From 14 crystals of two elements, a crystal is to be identified whose effective hole mass is 0.905 mₑ, within 0.070 mₑ. The effective hole mass is obtained one candidate at a time from r2SCAN calculations in VASP 6.6.1.

The values of band gap from earlier calculations are collected in the following table.

\begin{tabular}{lr}
\hline
candidate & band gap (eV) \\
\hline
GeS2 (P6\_222) & 1.302 \\
Nb2O5 (Pbam) & 3.025 \\
Be2C (antifluorite) & 1.523 \\
ZnS (P3m1) & 2.728 \\
Ga2O3 (P-3m1) & 2.957 \\
Al2O3 (R-3c) & 7.183 \\
HfO2 (P4\_2/mnm) & 4.533 \\
Sr2Ge (Pnma) & 0.666 \\
BeTe (wurtzite) & 2.575 \\
Sr2Sn (Pnma) & 0.514 \\
GaAs (zinc blende) & 0.935 \\
KBr (rock salt) & 5.068 \\
GeS2 (P3\_121) & 2.308 \\
CsI (rock salt) & 4.457 \\
\hline
\end{tabular}

Earlier results for crystals of two elements show that those with a larger band gap mostly have a larger effective hole mass. This guides the choice of candidates.

1. The first candidate is CsI, whose effective hole mass comes out as 1.335 mₑ.
2. The result lies above the target. The next choice is therefore Ga2O3, whose band gap of 2.957 eV is smaller. Its result is 0.895 mₑ.

This crystal therefore satisfies the condition, and the search ends after two runs.